This entry searches 12 crystals of space group R3m for an elastic constant C44 of 13.2 GPa within 1.0 GPa. Each candidate is calculated in turn with PET-MAD-S 1.6 in UPET 0.3.1.

Earlier calculations give the mean nearest-neighbour distance of each candidate, listed below.

| candidate | mean nearest-neighbour distance (Å) |
|---|---|
| Mg2AsI | 2.60 |
| InSiP | 2.42 |
| Cs3RbLi2In2I12 | 3.16 |
| TaSi4Ge4C | 2.25 |
| In7P3N4 | 2.27 |
| Cd5TeS4 | 2.57 |
| Ag3Pd3Sn2 | 2.79 |
| In5Sb3As2 | 2.71 |
| Ti4TaC2N3 | 2.14 |
| Sr2ZnPt | 2.89 |
| Zn2Pb2As3P | 2.52 |
| Cu5SeS4 | 2.24 |

Earlier results for crystals of space group R3m show that those with a larger mean nearest-neighbour distance mostly have a lower elastic constant C44. This trend guides the choice of candidates, and it applies only to crystals of space group R3m.

The search begins with Mg2AsI, whose elastic constant C44 comes out at 3.7 GPa.

Below target, so a smaller mean nearest-neighbour distance is needed. Zn2Pb2As3P, at 2.52 Å, gives 24.2 GPa.

A straight line through the last two results puts the target at a mean nearest-neighbour distance of about 2.56 Å. Cd5TeS4 comes nearest among those left (2.57 Å) and gives 13.5 GPa.

The search stops here, since this crystal meets the target. Total: three runs.